The aim is the strain along [100] under uniaxial stress that brings the mean nearest-neighbour distance of Ni2CuAu3Sn2 (Amm2) to 2.6057 Å within 0.0010 Å. The calculations use PET-OMat-S in UPET. Calculations are available only at -3.6, -2.4, -1.2 and 0 %.

We begin at 0 %, which gives 2.6219 Å. The value so far is too high. Since stretching a crystal usually moves its atoms apart, the next run used -1.2 %, which gave 2.6145 Å.

A straight line through the last two runs reaches the target at about -2.6 %. The nearest available setting, -2.4 %, gives 2.6080 Å. We continue in the same direction to -3.6 %, since the previous step did not go far enough. This gives 2.6022 Å. Neither -3.6 % nor -2.4 % reaches 2.6057 Å within the tolerance, although the two neighbouring settings bracket it. A linear fit through both results gives about -2.9 %. The best available setting is -2.4 %, with 2.6080 Å.